**The thickness of a film with (0001) faces at which Li3Sb (P6_3/mmc) attains a prescribed minimum direct gap**

We determine the thickness of a film with (0001) faces for which the minimum direct gap of Li3Sb (P6_3/mmc) comes to 1.466 eV, within 0.010 eV, by a sequence of calculations with PBE in VASP. At settings other than 4.2, 8.3, 12.5 and 16.7 Å, no runs could be done.

Starting at 12.5 Å, one obtains 1.507 eV. As the value is too high and its dependence on the setting is not yet known, a second calculation is performed at 16.7 Å. It yields 1.547 eV.

The last step went in the wrong direction. The next run is therefore at 4.2 Å, on the other side, and gives 1.248 eV. Between 4.2 Å and 12.5 Å the result passes the target. A run at the intermediate setting 8.3 Å gives 1.466 eV. This lies within the tolerance, and the search ends after four runs.